**A crystal with a chosen Young's modulus, picked from crystals that contain tellurium**

Target: a Young's modulus of 59.00 GPa, within 1.00 GPa. Candidates: 10 crystals that contain tellurium. Each is calculated in turn with Stillinger-Weber in LAMMPS 22 Jul 2025.

The table below gives the volume per atom of every candidate. These values come from earlier calculations.

| candidate | structure | volume per atom (Å³) |
|---|---|---|
| Cd7HgTe2S6 | P3m1 | 26.905 |
| Zn4Hg4TeSe3S4 | P3m1 | 24.676 |
| Cd4HgTe5 | I-4 | 33.924 |
| Hg4TeSeS2 | Cm | 27.763 |
| Cd4TeSeS2 | I-4 | 27.646 |
| Zn6Te3Se2S | P31m | 25.173 |
| CdHg4Te5 | I-4m2 | 33.755 |
| Cd3HgTe2SeS | Cm | 29.930 |
| Zn3Cd3Te5Se | P3m1 | 29.991 |
| ZnCd6Te6S | Cm | 31.700 |

For crystals that contain tellurium, earlier results indicate that the Young's modulus is mostly lower where the volume per atom is larger. The search uses this to decide which candidate to try.

The first candidate is CdHg4Te5. Its Young's modulus is 41.31 GPa. That is too low. So the next candidate has a smaller volume per atom: Cd3HgTe2SeS, with 29.930 Å³. It gives 59.14 GPa. That matches 59.00 GPa. Search done after two runs.